Selecting from crystals of space group Cmmm a crystal with a chosen density

We now seek, among 10 crystals of space group Cmmm, a crystal with a density of 4.56 g/cm³, allowing 0.30 g/cm³. The density is obtained with r2SCAN in VASP 6.6.1 for one candidate after another. The table below gives the mean atomic mass of each candidate, which is known beforehand.

| candidate | mean atomic mass (u) |
|---|---|
| Mg3CdTe4 | 86.97 |
| C | 12.01 |
| HfMo | 137.22 |
| CaCd3F8 | 44.11 |
| BeTe | 68.31 |
| Mg3CdF8 | 28.11 |
| H | 1.01 |
| Ca3MgF8 | 24.71 |
| NbRu | 96.99 |
| TiSi | 37.98 |

In earlier results for crystals of space group Cmmm, the crystals whose mean atomic mass is higher mostly have a density that is higher. This trend guides the choice. The search starts with Ca3MgF8. Its density is 3.27 g/cm³. Since the value is too low, the next candidate is TiSi, with a higher mean atomic mass of 37.98 u. Its result is 4.38 g/cm³. The result meets the target of 4.56 g/cm³ within the tolerance, and this crystal is the one sought.